Problem: at which strain along [001] under uniaxial stress does the density of BaSrHf2O6 (P4/mmm) reach 8.09 g/cm³, to within 0.01 g/cm³? We answer this with SCAN calculations in VASP. Keep in mind that calculations are available only at -1, -0.5, 0, +0.5 and +1 %, so the answer has to be one of these settings.

The calculation at +0.5 % comes out at 8.01 g/cm³. So far the result is too low. Recall that stretching a crystal usually lowers its density. Following that, we try −0.5 % next and obtain 8.06 g/cm³. A linear estimate from the last two points puts the target near −1.10 %. We take the closest setting, −1 %, and obtain 8.09 g/cm³. That is close enough to the target of 8.09 g/cm³, and the search ends after three runs.

To close, the table shows all runs in the order in which they were made.

```
strain (%)  density (g/cm³)
0.5                    8.01
−0.5                   8.06
−1                     8.09
```